**Finding the share of Si replaced by V that gives MgZnSi2O6 (R3) a chosen maximum gap near the Fermi level**

The share of Si replaced by V is adjusted until the maximum gap near the Fermi level of MgZnSi2O6 (R3) lies within 0.40 eV of 3.66 eV. Each run uses PBEsol as implemented in the unnamed code. The search is restricted to 0, 7.14, 12.5 and 25 %, since runs are possible at these settings alone.

The search begins at 25 %, which gives 2.12 eV.

The first run was made at an extreme setting. Its result was too low. This left only the settings on one side as candidates. The next choice was 7.14 %, which gave 2.37 eV.

The change was in the right direction but insufficient. The search continues at 0 %, which yields 4.57 eV.

No available setting gives a result within the tolerance. The target of 3.66 eV is bracketed by the neighbouring settings 0 % and 7.14 %. Of these, 0 % comes closest, with 4.57 eV. A straight line through the two results meets the target at roughly 3.0 %.